Calculations with r2SCAN, performed in the unnamed plane-wave code, are used to locate the biaxial strain in the (001) plane at which SiGe3Sn2N8 (Cm) has a volume per atom of 10.90 Å³, within 0.01 Å³. Calculations are available only at the following settings: 0, +0.5, +1 and +1.5 %.

The search begins at +0.5 %, where the result is 10.82 Å³.

It is well established that stretching a crystal usually gives it more volume. As the current result was too low, the setting +1 % was the sensible next choice, and it returned 10.90 Å³.

The value is acceptably close to 10.90 Å³, and no further runs are required.